Adjusting number of layers to reach a target band gap for GaSe (P-6m2)

Using HSE06@PBE in GPAW 26.7.0, I search for the number of layers that gives GaSe (P-6m2) a band gap of 1.89 eV, with a tolerance of 0.05 eV. The crystal structures used here had been relaxed beforehand with PBE+D3(BJ). The workflow only runs at a fixed set of settings, so I can choose among 1, 2, 3 and 4 layers and no other values.

Starting at 4 layers, I get 1.77 eV.

Run one was made at the extreme setting and fell short of the target. With the remaining settings all on one side, 2 layers came next. Its result was 2.20 eV.

Since the target falls between the values at 2 layers and 4 layers, I try 3 layers next and get 1.92 eV.

The search is complete after three runs, as the result falls within the tolerance.